To find the pressure at which Ta2NbCo9 (P-3m1) attains a density of 11.877 g/cm³, within 0.020 g/cm³, we performed a series of r2SCAN calculations with VASP 6.6.1. Since runs are possible only at 0, 2.5, 5, 7.5 and 10 GPa, the answer is restricted to these values.

Starting at 0 GPa, we obtain 11.671 g/cm³. It is known that pressure raises the density. As the current result was too low, this pointed to 2.5 GPa as the next setting, and the run there gave 11.780 g/cm³. From a linear estimate through the previous two runs, the target should lie at about 4.7 GPa. The closest setting that can be used is 5 GPa, and it gives 11.886 g/cm³. This value lies within the tolerance, so the search was complete after three runs.